## Finding the strain along [001] under uniaxial stress that gives Pb2SeS (P4/mmm) the wanted transverse strain

The task here is to find the strain along [001] under uniaxial stress at which Pb2SeS (P4/mmm) has a transverse strain of 0.10 %, allowing 0.02 % either way. The calculations use PBEsol in VASP 6.6.1. I can only run the calculation at the following settings: -2, -1, +1 and +2 %.

A run at +2 % comes first, and it yields -0.18 %. My result is too low at this point. Since a crystal that is stretched in one direction usually shrinks across it, the next setting should be -1 %. It gives 0.09 %. At -1 % the value is 0.09 %, which meets the target of 0.10 %. This took two runs.